Goal: a shear modulus of 41.91 GPa for ScS (rock salt), within 0.80 GPa, by tuning the share of S replaced by Se. Calculations: PET-OMAD-S in UPET 0.3.1. Runs are possible at 0, 25, 50, 75 and 100 % and at no other setting.

First setting tried: 50 %. Result: 48.82 GPa. Too high. With a single point I cannot tell the direction, so I tried 0 % as well and got 58.34 GPa. The last two runs, joined by a straight line, point to about 86 %. The closest I can take is 75 %, which gives 44.65 GPa. By a straight line through the last two results, the target lies at about 90 %. I ran the nearest setting, 100 %, and got 41.83 GPa. Done. 100 % gives 41.83 GPa, close enough to 41.91 GPa.